**Progress on finding the biaxial strain in the (11-20) plane that gives MgCdSn2O6 (R3) the wanted density**

For MgCdSn2O6 (R3) we set out to find the biaxial strain in the (11-20) plane at which its density reaches 6.29 g/cm³, within 0.01 g/cm³, by calculation with SevenNet-l3i5+D3(BJ) in SevenNet. Only the settings -1.5, -0.75, 0, +0.75 and +1.5 % were available for runs, and no values between them have been computed.

Our starting point was +1.5 %, where the calculation gave 6.23 g/cm³.

The value obtained so far was too low, and since stretching a crystal usually lowers its density, the search moved to +0.75 %, which gave 6.29 g/cm³. Since this is within the tolerance, the search was complete.